A target mean nearest-neighbour distance of 2.1217 Å, with a tolerance of 0.0006 Å, is set for ZnSnN2 (P-6m2). The required strain along [1-100] under uniaxial stress is located by calculations with PBEsol in SIESTA. The available settings are limited to -1, 0, +1 and +2 %.

The initial calculation is performed at 0 % and yields 2.1145 Å.

Because stretching a crystal usually moves its atoms apart, and the value so far is too low, the search was moved to +2 %. A value of 2.1220 Å was found.

This is within the tolerance, and the search ends after two runs.